The question addressed here is which thickness of a film with (100) faces gives Co2C (Pnnm) a net spin moment per atom of 0.279 μB, with a tolerance of 0.010 μB. The answer is obtained from PBEsol calculations in VASP 6.6.1. Runs can be carried out at 4.3, 6.5, 8.6 and 10.8 Å only.

Starting at 6.5 Å, the value obtained is 0.301 μB. Being above the target, this result calls for a second run to show the direction of change. At 8.6 Å, the value is 0.273 μB. This value agrees with the target of 0.279 μB within the tolerance, so no further run is required.